The workflow calculates the maximum zone-centre phonon frequency without LO shift of 15 crystals of space group P3m1, one at a time. It stops when a result lies within 20 cm⁻¹ of 392 cm⁻¹. The calculations use r2SCAN in the unnamed plane-wave code. Each candidate has a volume per atom from earlier calculations. These values are collected in the following table.

| candidate | volume per atom (Å³) |
|---|---|
| Mg3BiSb | 27.021 |
| Hg3Te2S | 32.250 |
| GaB2P3 | 14.341 |
| Al3CoRh | 14.345 |
| Zn3HgTe2Se2 | 27.224 |
| AuPdSnSb | 21.776 |
| Al5GaAs6 | 22.863 |
| Zn4TeSe2S | 23.344 |
| WMoC | 12.485 |
| Al6As5P | 22.485 |
| Al6SbAs3P2 | 23.078 |
| GaAlP2 | 20.426 |
| AlGaBN3 | 9.269 |
| Zn3CdTe2Se2 | 27.136 |
| InAuPtSn | 21.353 |

For crystals of space group P3m1, earlier results show a trend. Where the volume per atom is larger, the maximum zone-centre phonon frequency without LO shift is mostly lower. The choice of candidates follows this trend.

The first calculation is for GaB2P3. The maximum zone-centre phonon frequency without LO shift is 766 cm⁻¹. The value exceeds the target. A crystal with a larger volume per atom is chosen next: Zn4TeSe2S, at 23.344 Å³. It gives 316 cm⁻¹. The linear estimate through the last two points is a volume per atom of about 21.823 Å³. No remaining candidate matches it exactly. AuPdSnSb is nearest, at 21.776 Å³, and gives 179 cm⁻¹. AuPdSnSb breaks the expected tendency. Its result is further from the target than before. The volume per atom is therefore not the only factor. Since the value is too low, the next crystal needs a smaller volume per atom. Al3CoRh has a volume per atom of 14.345 Å³. Its calculated value is 385 cm⁻¹. The target of 392 cm⁻¹ is met by this crystal. The search stops after four runs.